Goal of this workflow: among 11 crystals with the cubic Laves structure, find one whose density is within 0.4 g/cm³ of 4.9 g/cm³. The candidates are calculated one at a time in VASP 6.6.1 at the PBE level. For every candidate the mean atomic mass is known in advance, as shown here.

```json
[
  {"candidate": "CaTa2", "mean atomic mass (u)": 134},
  {"candidate": "ScAl2", "mean atomic mass (u)": 33},
  {"candidate": "Au2Ir", "mean atomic mass (u)": 195},
  {"candidate": "Ru2Sb", "mean atomic mass (u)": 108},
  {"candidate": "Li2Cd", "mean atomic mass (u)": 42},
  {"candidate": "Ca2Sc", "mean atomic mass (u)": 42},
  {"candidate": "Si2I", "mean atomic mass (u)": 61},
  {"candidate": "ZnAg2", "mean atomic mass (u)": 94},
  {"candidate": "Sr2Be", "mean atomic mass (u)": 61},
  {"candidate": "Ta2Cr", "mean atomic mass (u)": 138},
  {"candidate": "Cu2Cl", "mean atomic mass (u)": 54}
]
```

Among crystals with the cubic Laves structure, a higher mean atomic mass has mostly gone with a higher density in earlier results, and the search uses this to choose candidates.

For Au2Ir, the first candidate, we get 18.2 g/cm³.

Too high, so we pick a candidate with a lower mean atomic mass. Si2I has 61 u and gives 4.7 g/cm³.

The result lies within the tolerance, which makes this crystal the answer.